# Screening crystals that contain aluminium for a desired band gap

Which of 12 crystals that contain aluminium has a band gap of 0.410 eV, within 0.100 eV? The band gap is calculated with PBEsol in the unnamed plane-wave code, one candidate at a time.

The mean nearest-neighbour distance of every candidate is known from previous calculations and is tabulated as follows.

| candidate | mean nearest-neighbour distance (Å) |
|---|---|
| Al2InBN4 (P-42m) | 1.77 |
| RbKAlAgF6 (F-43m) | 2.11 |
| Al5InN6 (P3m1) | 1.91 |
| Al4Ga2Sb3As3 (Pm) | 2.52 |
| Al5InAs3P3 (Pm) | 2.41 |
| TaAl (CsCl type) | 2.77 |
| MnAl3 (Cu3Au type) | 2.70 |
| Al2GaIn2N5 (R3m) | 1.95 |
| AlIn (P4/mmm) | 3.07 |
| AlIn6As7 (I-4m2) | 2.60 |
| YAlGaInO6 (R3) | 1.97 |
| Al3GaSe4 (I-42m) | 2.57 |

Among crystals that contain aluminium, a larger mean nearest-neighbour distance has in earlier results mostly gone with a smaller band gap. The search makes use of this.

The search begins with AlIn6As7. Its band gap is calculated as 0.000 eV. Since the result is too low, Al5InAs3P3 is chosen next for its smaller mean nearest-neighbour distance of 2.41 Å. The result is 1.223 eV. From a straight line through the last two points, a mean nearest-neighbour distance of about 2.54 Å is expected to meet the target. Al4Ga2Sb3As3 comes closest at 2.52 Å and gives 0.386 eV. With 0.386 eV, Al4Ga2Sb3As3 meets the target of 0.410 eV. In all, three runs were made.